Tuning the density of LiInO2 (I4_1/amd) by biaxial strain in the (001) plane

Using SIESTA with AM05, we search for the biaxial strain in the (001) plane giving LiInO2 (I4_1/amd) a density of 5.716 g/cm³, within 0.006 g/cm³. Runs can only be done at -1.2, 0, +1.2 and +2.4 %.

Starting at 0 %, the calculation yields 5.685 g/cm³. So far the result is too low. Given that stretching a crystal usually lowers its density, -1.2 % is the natural next step, and it gives 5.715 g/cm³. The target of 5.716 g/cm³ is thus met within the tolerance after two runs.